At which strain along [111] under uniaxial stress does the density of HfTiPb2O6 (Fm-3m) reach 9.26 g/cm³, within 0.01 g/cm³? Calculations with SevenNet-l3i5+D3(BJ) in SevenNet answer this. Runs are available only at 0, +1.5, +3 and +4.5 %.

The search starts at 0 %, which gives 9.31 g/cm³. It is known that stretching a crystal usually lowers its density. The value so far being too high, +1.5 % was chosen next and gave 9.26 g/cm³. The value is close enough to the target, so no further run is needed. The search took two runs.